This search goes through 11 crystals of space group Cm, calculating the effective electron mass of each in turn with mBJ in VASP, until one reaches 0.404 mₑ within 0.020 mₑ. Before the calculations, each structure was relaxed with r2SCAN. The minimum direct gap of each candidate is known from earlier calculations, as listed below.

```
candidate,minimum direct gap (eV)
AlGaIn2O6,3.9
Hf2GeSnO8,4.3
Al3GaO6,5.9
Mg2SiGeO6,5.8
Ga2Cd3SnO8,1.7
Al2Ga2SiO8,5.5
Al3GaSe6,1.8
MgZnO2,3.9
AlGa2Sb3,0.9
Al3GaS6,2.7
Sc2HfGeO7,5.9
```

Earlier results for crystals of space group Cm show that those with a larger minimum direct gap mostly have a larger effective electron mass. This guides the choice. With Al3GaO6 as the starting point, the result is 0.436 mₑ. With the value too high, Mg2SiGeO6 is tried next for its smaller minimum direct gap of 5.8 eV. Result: 0.507 mₑ. Against expectation, Mg2SiGeO6 lands further from the target. Clearly minimum direct gap alone does not decide, and the search continues. Since the result exceeds the target, Al2Ga2SiO8 follows, with a smaller minimum direct gap of 5.5 eV, and yields 0.440 mₑ. Too high. Turning to a smaller minimum direct gap, the next candidate is Hf2GeSnO8 (4.3 eV), which gives 0.580 mₑ. This time the rule fails: Hf2GeSnO8 moves away from the target, so more than minimum direct gap is at play. The search proceeds. Since the result exceeds the target, MgZnO2 follows, with a smaller minimum direct gap of 3.9 eV, and yields 0.411 mₑ. This is the crystal that was looked for. It meets 0.404 mₑ, and the search needed five runs.